## Selecting among crystals that contain cobalt by effective electron mass

The question here is which of 13 crystals that contain cobalt has an effective electron mass of 0.97 mₑ, within 0.08 mₑ, with the effective electron mass calculated for one candidate at a time at the r2SCAN level in GPAW 26.7.0.

Earlier calculations provide the minimum direct gap for every candidate, as summarised below.

| candidate | structure | minimum direct gap (eV) |
|---|---|---|
| ZrCoBi | half-Heusler | 1.9 |
| NaYCo4O8 | F-43m | 1.8 |
| NaLaCo4O8 | F-43m | 1.9 |
| VCoSi | half-Heusler | 1.4 |
| TaCoSi | half-Heusler | 1.9 |
| Hf4CoIr3Sb4 | P-43m | 1.3 |
| CaCo2S4 | spinel | 1.3 |
| ZrCoP | half-Heusler | 2.3 |
| CaCo2O4 | spinel | 1.8 |
| ZrCoSb | half-Heusler | 2.0 |
| NaLuCo4O8 | F-43m | 1.8 |
| TiCoAs | half-Heusler | 2.2 |
| TiCoSb | half-Heusler | 1.9 |

For crystals that contain cobalt, earlier results show that the minimum direct gap and the effective electron mass mostly rise together, with a larger minimum direct gap usually coinciding with a larger effective electron mass, and the search made use of this. Beginning with TiCoAs, one obtains an effective electron mass of 2.61 mₑ. Because the last value is too high, VCoSi is chosen next for its smaller minimum direct gap of 1.4 eV, yielding 0.40 mₑ. As the result falls short of the target, the search turns to a crystal with a larger minimum direct gap, namely NaYCo4O8 (1.8 eV), and obtains 1.01 mₑ. This crystal is therefore the one that was sought, and the search ended there.